## Screening crystals of space group P4/mmm for a target net spin moment per atom

The aim is to find, among 13 crystals of space group P4/mmm, one with a net spin moment per atom of 0.619 μB within 0.070 μB. Candidates are calculated one by one using PBE in CP2K. Before these calculations, all structures had been relaxed with PBEsol.

Each candidate's density of states near the Fermi level has already been calculated. The values are summarised in the table below.

\begin{tabular}{lr}
\hline
candidate & DOS within 0.2 eV of the Fermi level (states/eV per atom) \\
\hline
AlNi6Au & 1.073 \\
Ba2TaFeO6 & 0.216 \\
Sr2ZrOsO6 & 0.350 \\
Fe2PtRu & 1.535 \\
FeCo2Cu & 0.675 \\
Fe2CoPd & 0.917 \\
Sr2TiRuO6 & 0.362 \\
SrMnCO2 & 0.307 \\
MnGa2Co & 0.419 \\
La2NiSnO6 & 0.104 \\
Al4CoNiIr2 & 0.386 \\
MnFe3 & 0.895 \\
La2ScRuO6 & 0.293 \\
\hline
\end{tabular}

The search draws on a trend seen in earlier results for crystals of space group P4/mmm, where a higher density of states near the Fermi level mostly comes with a larger net spin moment per atom. The calculation for FeCo2Cu, the first candidate, yields a net spin moment per atom of 1.530 μB. As the value exceeds the target, a crystal with a lower density of states near the Fermi level is chosen next. This is Ba2TaFeO6, at 0.216 states/eV per atom, and the result is 0.432 μB. Drawing a straight line through the two most recent results points to a density of states near the Fermi level near 0.294 states/eV per atom. We therefore try La2ScRuO6 (0.293 states/eV per atom) and obtain 0.084 μB. This goes against expectation: La2ScRuO6 brings the value further from the target, so factors other than the density of states near the Fermi level play a part. The search proceeds. As the value falls short of the target, a crystal with a higher density of states near the Fermi level is chosen next. This is MnGa2Co, at 0.419 states/eV per atom, and the result is 0.576 μB. As this falls within the tolerance, the search ends with this crystal after four runs.